### Finding the biaxial strain in the (001) plane that gives TbNi4Si (Cmmm) a specified strain normal to the plane

The task is to find the biaxial strain in the (001) plane at which the strain normal to the plane of TbNi4Si (Cmmm) reaches 0.348 %, within 0.070 %. This is answered by calculations with PBE in VASP. Calculations can be carried out only at the following settings: -1, -0.5, +0.5 and +1 %.

Starting at -1 %, the calculation gives 0.733 %.

The current value is too high. It is known that a crystal that is stretched in a plane usually gets thinner across it, so the search continues with -0.5 %, which yields 0.365 %.

This lies within the tolerance of the target value, and no further runs are needed.